We searched 11 chromium-doped crystals for a change in volume per atom of -1.294 % (tolerance 0.100 %), calculating one candidate after another with PET-OMat-S+D3(BJ) in UPET. The table gives the distance to the site's neighbours of each candidate, taken from earlier calculations.

\begin{tabular}{lrrr}
\hline
candidate & crystal structure & defect & mean distance to neighbours (Å) \\
\hline
Mn4Al11 & P-1 & Cr-doped, cell of 30 atoms & 2.6055 \\
WMo3Se6S2 & Cm & Cr-doped, cell of 24 atoms & 2.4032 \\
SnSiO4 & Cmmm & Cr-doped, cell of 24 atoms & 1.9472 \\
ZnS & P6\_3mc & Cr-doped, cell of 32 atoms & 2.3420 \\
WSeS & P-6m2 & Cr-doped, cell of 36 atoms & 2.4418 \\
WMoSe4 & P-6m2 & Cr-doped, cell of 24 atoms & 2.4453 \\
CdS & zinc blende & Cr-doped, cell of 32 atoms & 2.3546 \\
WMo3Se4S4 & P3m1 & Cr-doped, cell of 36 atoms & 2.4306 \\
MoSeS & P-3m1 & Cr-doped, −3\% biaxial strain in the (0001) plane, cell of 24 atoms & 2.3681 \\
WMoSeS3 & P3m1 & Cr-doped, cell of 24 atoms & 2.3212 \\
SnO2 & P4\_2/mnm & Cr-doped, cell of 24 atoms & 1.9635 \\
\hline
\end{tabular}

The choice is guided by earlier results for chromium-doped crystals: in these, a larger distance to the site's neighbours usually comes with a larger change in volume per atom.

The search starts with Cr-doped ZnS, giving 0.127 %. Too high. A smaller distance to the site's neighbours should help, so Cr-doped SnO2 (1.9635 Å) comes next, giving -2.815 %. The value is too low, so the next candidate, Cr-doped WMoSeS3, has a larger distance to the site's neighbours (2.3212 Å). It yields -1.183 %. No crystal was found. On the evidence gathered and the rule steering the search, the distance to the site's neighbours ought to lie between 1.9635 Å and 2.3212 Å, and no untried candidate has a distance to the site's neighbours in that range. The best result was Cr-doped WMoSeS3's, at -1.183 %.